### Dependence of the shear modulus of MgSe (rock salt) on the share of Se replaced by Te

This section determines the share of Se replaced by Te that brings the shear modulus of MgSe (rock salt) to 41.3 GPa, to within 0.6 GPa, using PBEsol as implemented in VASP 6.6.1. Calculations are available only at the settings 0, 16.7, 66.7, 83.3 and 100 %.

A first calculation at 83.3 % gives a value of 34.3 GPa. A second point is needed, as the value is too low but one run cannot show which way to go. At 16.7 %, the result is 41.5 GPa.

The result falls within the tolerance, which ends the search after two runs. If the results are interpolated, the setting that gives exactly 41.3 GPa is about 18.6 %.